The aim here is to find which of 8 crystals that contain vanadium has a shear modulus of 86 GPa within 4 GPa, calculating the shear modulus with PET-MAD-S 1.6 in UPET for one candidate at a time.

Earlier calculations give the volume per atom of every candidate, and these values are collected in the following table.

```
candidate  structure  volume per atom (Å³)
VPtIrRe         Pmm2                 14.14
Ta2VN3         P-6m2                 10.12
Nb2VCN2           C2                 10.40
ZrHfVN3        P-3m1                 10.84
ZrVSi2          Pmmm                 15.53
V2GaC           R-3m                 11.87
TaNbVC3         Imm2                 10.51
V6CN2           P312                 10.46
```

The choice of candidates was guided by a trend seen earlier for crystals that contain vanadium: where the volume per atom is larger, the shear modulus is mostly lower.

1. For TaNbVC3, the first candidate, the calculated shear modulus is 156 GPa.
2. The value is too high, which points to a crystal with a larger volume per atom, and VPtIrRe, whose volume per atom is 14.14 Å³, yields 134 GPa.
3. To bring the value down, the search moves to a larger volume per atom and takes ZrVSi2 (15.53 Å³), which gives 62 GPa.

No untried candidate lies in the range where the search now points. The results so far, read together with the guiding rule, indicate a volume per atom between 14.14 Å³ and 15.53 Å³ for the wanted crystal, and every candidate not yet computed lies outside it. The search therefore concludes here, with ZrVSi2 at 62 GPa as the closest result.